## Locating the strain along [100] under uniaxial stress at which ZrHfSi2O8 (I-4m2) reached the desired band gap

In this section, the strain along [100] under uniaxial stress was sought at which the band gap of ZrHfSi2O8 (I-4m2) reached 4.685 eV to within 0.007 eV. The runs were made with PBE in VASP. Calculations could be performed at -1.2, 0, +1.2 and +2.4 %, and at these settings alone.

At +1.2 %, the first calculation yielded 4.641 eV. As the result lay below the target and the direction was not yet known, a second run was made at 0 %. This gave 4.686 eV. Since the value was within the tolerance, the search concluded, having required two runs in all.